## Computational screening of crystals that contain zinc by minimum direct gap

Which of 12 crystals that contain zinc has a minimum direct gap of 3.04 eV, within 0.06 eV? We calculate minimum direct gap for one candidate at a time, at the HLE16 level with VASP. Geometry relaxation had been carried out with r2SCAN before these calculations.

Below, the candidates are listed with their known mean atomic mass.

| candidate | mean atomic mass (u) |
|---|---|
| Mg3ZnTe4 (P-43m) | 81.09 |
| Sr2ZnWO6 (I4/m) | 52.05 |
| Zn3HgSeS3 (P3m1) | 71.49 |
| ZnGeP2 (I-42d) | 49.99 |
| Ba2ZnWO6 (Fm-3m) | 61.99 |
| Mg3ZnSe4 (P-43m) | 56.77 |
| MgZn3SeS3 (P3m1) | 49.45 |
| Zn3CdSeS3 (P3m1) | 60.46 |
| Mg3ZnS4 (P-43m) | 33.32 |
| ZnTe (zinc blende) | 96.49 |
| Ca2ZnWO6 (I4/m) | 42.54 |
| ZnSe (zinc blende) | 72.18 |

The choice of candidates relies on a trend from earlier results for crystals that contain zinc: a higher mean atomic mass mostly goes with a smaller minimum direct gap. Starting with Zn3HgSeS3 yields 2.07 eV. Since the value is too low, MgZn3SeS3 is tried next, having a lower mean atomic mass of 49.45 u. It yields 3.10 eV. At 3.10 eV, the value for MgZn3SeS3 satisfies the target.